## Finding the biaxial strain in the (0001) plane that gives Zn8Se3S5 (P3m1) a desired volume per atom

Calculations with PBEsol in VASP are used to determine the biaxial strain in the (0001) plane at which Zn8Se3S5 (P3m1) reaches a volume per atom of 20.655 Å³, allowing a deviation of 0.040 Å³. Calculations are available only at 0, +1, +2 and +3 %, so the answer can be given only in terms of these settings.

A first calculation at 0 % gives a value of 20.393 Å³. It is established that stretching a crystal usually gives it more volume. As the value found up to this point is too low, the search continued at +1 %, where the calculation gave 20.672 Å³. This lies within the tolerance of the target, and the search therefore ends here.